Finding the share of S replaced by Se that gives TaMo2SnS8 (P-6m2) a target volume per atom

I look for the share of S replaced by Se at which the volume per atom of TaMo2SnS8 (P-6m2) comes to 18.2 Å³, within 0.1 Å³, using LDA in the unnamed code. The available settings are 0, 37.5, 50, 75 and 100 %, and I have no runs between them.

My first run is at 75 % and yields 20.1 Å³. As the value is too high and one run leaves the direction open, my second run is at 100 %, with 20.8 Å³. A linear estimate from the last two runs puts the target near 7 %, so I run at 0 %, the closest available setting. It gives 18.2 Å³. This falls within the tolerance, so I ended the search.